Among 10 films with (111) faces, I looked for one with a minimum direct gap of 2.738 eV (within 0.100 eV), calculating candidates one by one with r2SCAN in the unnamed code. The table below gives the mean nearest-neighbour distance of the candidates, taken from earlier calculations.

```
candidate      crystal structure                               film  mean nearest-neighbour distance (Å)
Mg2C(111)           antifluorite                             15.7 Å                                 2.35
Cs2TeCl6(111)              Fm-3m                              6.0 Å                                 2.79
Ge3F(111)                      –   10 Å, H-capped, F at the surface                                 2.09
Cd3Br2F4(111)                  –            10 Å, Br at the surface                                 2.39
Ge3Cl(111)                     –  10 Å, H-capped, Cl at the surface                                 2.30
CdF2(111)               fluorite                             15.8 Å                                 2.33
YB6(111)                   Pm-3m                              4.7 Å                                 1.79
Ge3Br(111)                     –  10 Å, H-capped, Br at the surface                                 2.38
Li2Se(111)          antifluorite                             17.4 Å                                 2.57
Cu2O(111)                  Pn-3m                              9.8 Å                                 1.83
```

Earlier results for films with (111) faces show that those with a larger mean nearest-neighbour distance mostly also have a larger minimum direct gap, and this is used to guide the choice of candidates.

Starting with Ge3Br(111), the result is 0.582 eV. That is too low, so the next candidate should have a larger mean nearest-neighbour distance: Cs2TeCl6(111), at 2.79 Å. It gave 3.265 eV. That is too high, so the next candidate should have a smaller mean nearest-neighbour distance: Li2Se(111), at 2.57 Å. It gave 3.831 eV. Contrary to the expected trend, Li2Se(111) took the result further from the target. The mean nearest-neighbour distance alone does not decide the outcome. Since the result is above the target, I chose a crystal with a smaller mean nearest-neighbour distance, namely Cd3Br2F4(111) (2.39 Å), which gave 2.685 eV. This crystal is accordingly the one that was being looked for, and no further candidates need to be examined.